Our aim is a lattice parameter b of 13.72 Å for K5AuI2O2 (Pbam), within 0.02 Å, by choosing the pressure. We find the right setting through PET-OMat-S+D3(BJ) calculations done with UPET. We are restricted here to a fixed set of settings, namely 0, 1, 2 and 4 GPa.

We start with 0 GPa and obtain 13.98 Å.

We know that pressure usually shortens the lattice parameters. With the current value too high, this points to 1 GPa as the next setting, and the run there gives 13.83 Å.

A straight line through the last two runs reaches the target at about 1.7 GPa. The nearest setting available is 2 GPa, which gives 13.71 Å.

Since this falls within the tolerance, the search ends after three runs.

All runs described above are summarised in the next table, in the order in which they were made.

```
pressure (GPa)  b (Å)
0               13.98
1               13.83
2               13.71
```